We searched for the strain along [0001] under uniaxial stress at which the volume per atom of AlNiCu2 (R-3m) equals 11.92 Å³ to within 0.01 Å³. All runs used PBEsol as implemented in Quantum ESPRESSO 7.5. Only the settings 0, +0.75, +1.5 and +2.25 % can be computed.

The first run, at 0 %, gave 11.89 Å³. So far the result is too low. It is known that stretching a crystal usually gives it more volume. The search therefore moves to +0.75 %. There the value is 11.92 Å³. This meets the tolerance. In total, the search required two runs.